### Which pressure gives TlAs (CsCl type) the wanted volume per atom

Finding the pressure at which the volume per atom of TlAs (CsCl type) is 20.78 Å³, within 0.10 Å³, took several PBEsol calculations in the unnamed plane-wave code, which I describe below. I should add that I can only run the calculations at -1, 0, 0.9, 2.1 and 9 GPa and at nothing in between.

At -1 GPa, the first calculation came out at 23.74 Å³. Since the value was too high and pressure lowers the volume per atom, the sensible next step was 0 GPa. It gave 23.32 Å³. Drawing a straight line through the last two results puts the target at roughly 6.05 GPa. The closest setting I could use was 9 GPa, and there the result was 20.77 Å³. Since this lies within the tolerance, the search was complete after three runs.

The runs I mentioned are gathered in the following table, in the same order as I ran them.

| pressure (GPa) | volume per atom (Å³) |
|---|---|
| -1 | 23.74 |
| 0 | 23.32 |
| 9 | 20.77 |